**Matching a required Debye temperature within a set of crystals that contain scandium**

Among 9 crystals that contain scandium, a crystal with a Debye temperature of 383 K (tolerance 20 K) was sought. Each candidate was calculated in turn with PBEsol in GPAW 26.7.0.

Known values of the mean atomic mass for the candidates are tabulated below.

```
candidate           mean atomic mass (u)
ScTe (NiAs type)                    86.3
ScAlSb2 (P4/mmm)                    78.9
LiScS2 (R-3m)                       29.0
LuMg3Sc2 (P-3m1)                    56.3
Mg2ScCuS4 (I-42m)                   35.7
ScAl3C3 (P6_3/mmc)                  23.1
ScCo3C (Pm-3m)                      46.8
ScAl2InO6 (P-3m1)                   31.0
ScAlAs2 (P4/mmm)                    55.4
```

Among crystals that contain scandium, earlier data showed mean atomic mass and Debye temperature mostly moving in opposite directions: a higher mean atomic mass usually meant a lower Debye temperature. Candidates were picked accordingly.

The first candidate was ScAlSb2, with a Debye temperature of 247 K.

The value was below the target. LuMg3Sc2 followed, with a lower mean atomic mass of 56.3 u, and yielded 305 K.

The last two results, joined by a straight line, indicated a mean atomic mass of roughly 25.9 u. The next candidate was ScAl3C3 (23.1 u), giving 945 K.

Drawing a straight line through the last two points gave a mean atomic mass of about 52.3 u. ScAlAs2, with 55.4 u, was nearest among those left and yielded 377 K.

This crystal matched the requirement, and the search ended after four runs.